Search among crystals of space group I-4 that contain oxygen for a target linear thermal expansion coefficient at 300 K

This search goes through 10 crystals of space group I-4 that contain oxygen to find a linear thermal expansion coefficient at 300 K of 8 ×10⁻⁶/K within 1 ×10⁻⁶/K. The calculations use PET-OMAD-S in UPET, one candidate at a time. We list the shear modulus of the candidates in the table below. The values are taken from earlier calculations.

| candidate | shear modulus (GPa) |
|---|---|
| BeSO4 | 36.07 |
| AlPO4 | 22.25 |
| ZrHfGe2O8 | 91.98 |
| SrCaW2O8 | 31.46 |
| Ba2WMoO8 | 24.53 |
| Ca2WMoO8 | 33.27 |
| BNO4 | 105.98 |
| BAsO4 | 43.98 |
| SiGeO4 | 27.36 |
| BaMo2PbO8 | 21.10 |

Earlier results are available for crystals of space group I-4 that contain oxygen. They show that the linear thermal expansion coefficient at 300 K mostly falls as the shear modulus rises, so a higher shear modulus points to a smaller linear thermal expansion coefficient at 300 K. This guides the selection.

1. For AlPO4, the first candidate, the linear thermal expansion coefficient at 300 K is 10 ×10⁻⁶/K.
2. Since the value is too high, BeSO4 is taken next for its higher shear modulus of 36.07 GPa. The result is 7 ×10⁻⁶/K.

This crystal is the one that was sought. Its value matches the target of 8 ×10⁻⁶/K within the tolerance.